Among 11 crystals that contain lithium, we look for a transverse speed of sound of 1.546 km/s. Anything within 0.070 km/s will do. The transverse speed of sound comes from SevenNet-0 calculations in SevenNet, done for one candidate after another.

From earlier calculations, we have the following values of volume per atom.

| candidate | volume per atom (Å³) |
|---|---|
| LiGa2 (P6/mmm) | 16.90 |
| LiInSn2O6 (R3) | 12.43 |
| LiNi6P4 (P-6m2) | 11.83 |
| NaLiH4Cl2O2 (Cmcm) | 13.05 |
| LiNi3Cu3Sn (Amm2) | 12.50 |
| LiHgPO4 (Pnma) | 12.63 |
| LiBiO3 (R-3c) | 12.69 |
| LiErAg2 (P4/mmm) | 21.00 |
| KLi4TaO5 (P-1) | 11.33 |
| NaLi2Lu3Rh3Sb3 (Imm2) | 18.38 |
| KLiTa2O6 (Cmmm) | 12.70 |

We can use a trend seen in crystals that contain lithium. Those with a larger volume per atom mostly have a lower transverse speed of sound.

The first candidate is KLiTa2O6. Its transverse speed of sound comes out at 3.835 km/s. Too high, so the next pick has a larger volume per atom. That is LiErAg2, at 21.00 Å³, and it comes out at 1.540 km/s. We have found the crystal we were looking for. The search is over.